Search over share of Zn replaced by Mg for the target mean nearest-neighbour distance of Zn3HgSe2S2 (Amm2)

This memo records a search for the share of Zn replaced by Mg at which Zn3HgSe2S2 (Amm2) has a mean nearest-neighbour distance of 2.48 Å, within 0.01 Å, using MACE-MPA-0 in MACE. The set of permitted settings is 0, 33.3, 66.7, 83.3 and 100 %. Runs outside this set are not possible.

A first calculation at 83.3 % returns 2.50 Å.

Since the result exceeds the target and a single point gives no direction, a probe at 100 % follows. It returns 2.53 Å.

From a straight line through the two latest results, the target falls at roughly 72 %. The closest available setting is 66.7 %. It yields 2.48 Å.

This is within tolerance of the target, and the search ends.

The table below lists every run described above, in order of execution.

| share replaced (%) | mean nearest-neighbour distance (Å) |
|---|---|
| 83.3 | 2.50 |
| 100 | 2.53 |
| 66.7 | 2.48 |